### A search of crystals that contain titanium for a prescribed density of states near the Fermi level

This section searches 11 crystals that contain titanium for a density of states near the Fermi level of 1.025 states/eV per atom within 0.030 states/eV per atom, calculating one candidate at a time with PBEsol in VASP. From earlier calculations, the volume per atom of the candidates is as follows.

```
candidate,volume per atom (Å³)
TiCo3Cu4 (P3m1),11.491
Ti2NbCN2 (I4/mmm),9.938
Ti3AlCu2 (P4/mmm),14.425
TiTa2V2C5 (I4/mmm),9.987
Ti2Al3 (R-3m),16.285
ZrTi2NbSi4 (Cmmm),15.395
TiAlN2 (R-3m),8.843
Ti2NbMoN4 (P4/mmm),9.782
Ti2NbCN2 (Imm2),9.923
TiMoN (R3m),11.955
TiRu (P4/nmm),14.526
```

The selection relies on a trend found earlier for crystals that contain titanium: a larger volume per atom mostly accompanies a higher density of states near the Fermi level.

For Ti2NbMoN4, the first candidate, the calculation gives 0.533 states/eV per atom.

The result falls short of the target. The next candidate is therefore TiRu, whose volume per atom is larger at 14.526 Å³. Its result is 0.839 states/eV per atom.

The value lies below the target. Choosing a larger volume per atom, the next candidate is Ti2Al3 at 16.285 Å³, giving 1.025 states/eV per atom.

This crystal is therefore the one sought, and the search ends.